I looked for the biaxial strain in the (001) plane at which Fe5Co3NiPt (Amm2) has a strain normal to the plane of -3.654 %, allowing 0.400 % either way, using PET-OMat-S in UPET. The calculations can only be carried out at -2, -1, +1 and +2 %, so the answer is limited to these settings.

The first run, at -2 %, gave 3.434 %. With the result too high, I relied on the fact that a crystal that is stretched in a plane usually gets thinner across it. That points towards -1 %, which gave 1.688 %. On a straight line through the two latest runs, the target falls at about +2.1 %. The run at +2 %, the closest available, gave -3.657 %. With this result the target is met within the tolerance, after three runs.

The runs described above are listed below in the order in which they were made.

```
strain (%)  normal strain (%)
-2                      3.434
-1                      1.688
2                      -3.657
```